Among 11 crystals of space group Cmmm, a crystal with a Debye temperature of 462.4 K (tolerance 20.0 K) is sought. Candidates are calculated one after the other with SevenNet-l3i5 using SevenNet 0.13.0.

The volume per atom of each candidate is known from earlier calculations and is listed in the following table.

| candidate | volume per atom (Å³) |
|---|---|
| Ir3RuO8 | 10.95 |
| ZrTa2NbN4 | 11.16 |
| Pb4TeSe3 | 31.38 |
| Al6CoNi3Ru2 | 12.56 |
| Sn4TeSe3 | 28.93 |
| TiSiO4 | 9.33 |
| LuMgScGe2 | 20.46 |
| In4TeSeO4 | 16.68 |
| Ge4TeSe3 | 23.93 |
| ScNbO4 | 12.31 |
| SnSiO4 | 10.15 |

For crystals of space group Cmmm, a lower Debye temperature has mostly been found together with a larger volume per atom in earlier results, and candidates are chosen on this basis.

The search is begun with Ir3RuO8, for which 413.8 K is obtained. As the value lies below the target, TiSiO4 is selected, having a smaller volume per atom of 9.33 Å³. It gives 892.6 K. Since the result is too high, a larger volume per atom is required. The candidate SnSiO4 (10.15 Å³) gives 704.5 K. On the basis of the results obtained and the rule by which the search was guided, the wanted crystal is expected to have a volume per atom between 10.15 Å³ and 10.95 Å³. No untried candidate falls within this range, and the search is therefore closed without a match. The closest result, 413.8 K, was obtained for Ir3RuO8.